## Bulk modulus as a selection criterion for crystals of space group R3m that contain nitrogen

Problem: from 11 crystals of space group R3m that contain nitrogen, find a crystal with a bulk modulus of 105 GPa (tolerance 7 GPa). The bulk modulus is computed with PET-OMat-S in UPET for one candidate at a time.

Earlier calculations have already determined the volume per atom of each candidate. These values are listed here.

| candidate | volume per atom (Å³) |
|---|---|
| HfCrCN | 10.6 |
| TiTa2Nb2N5 | 10.7 |
| ZrTiSiN | 14.2 |
| Cu4Se3C4SN4 | 19.5 |
| HfTa2Nb2N5 | 11.1 |
| Sc2AlIn2N5 | 11.5 |
| AlBAsN | 12.7 |
| Sc2Al2InN5 | 10.6 |
| Al2PN | 15.2 |
| ZrTa2Nb2N5 | 11.2 |
| HfTi3C3N | 10.7 |

For crystals of space group R3m that contain nitrogen, earlier results suggest that a larger volume per atom usually comes with a lower bulk modulus, so the choice follows that trend.

For AlBAsN, chosen first, the result is 142 GPa.

This is too high, so a crystal with a larger volume per atom is taken next: ZrTiSiN, with 14.2 Å³. It gives 154 GPa.

The result for ZrTiSiN departs from the expected trend and takes the value away from the target, so the volume per atom cannot be all that matters. The search continues. Since the value exceeds the target, we turn to a crystal with a larger volume per atom, Al2PN (15.2 Å³). Its result is 110 GPa.

This crystal is the one sought, and the search ends.